Among 15 crystals of space group R3m that contain nitrogen, one with a maximum zone-centre phonon frequency without LO shift of 727.7 cm⁻¹, within 30.0 cm⁻¹, is sought. Calculations use PET-MAD-S 1.6 in UPET, one candidate per run.

Volume per atom for each candidate, from earlier calculations:

```
candidate   volume per atom (Å³)
Zr2TaNb2N5                  11.4
TiRuCN                      10.3
YSc3BN5                     10.8
GaB4As2N3                   10.2
ScAl2InN4                   10.1
VWCN                         9.7
BaSnNCl                     25.4
AlIn4Sb3N2                  25.2
AlInSbN                     21.6
ZnSnN2                      13.6
B5PN4                        6.8
YSc2InN4                    12.4
YSc2In2N5                   12.4
TiNbN2                      12.6
InB4N5                       7.5
```

Guide for crystals of space group R3m that contain nitrogen: a larger volume per atom mostly means a lower maximum zone-centre phonon frequency without LO shift, according to earlier results. The search starts with Zr2TaNb2N5, which gives 567.5 cm⁻¹. The result is below the target, so the next candidate has a smaller volume per atom: InB4N5, at 7.5 Å³. It gives 1167.1 cm⁻¹. By a linear estimate from the last two results, the target lies at a volume per atom near 10.4 Å³. TiRuCN, at 10.3 Å³, is the closest remaining candidate and gives 631.6 cm⁻¹. A straight line through the last two results places the target at a volume per atom of about 9.8 Å³. Of the remaining candidates, VWCN is nearest, at 9.7 Å³, and gives 710.6 cm⁻¹. This is the crystal sought, and the search ends.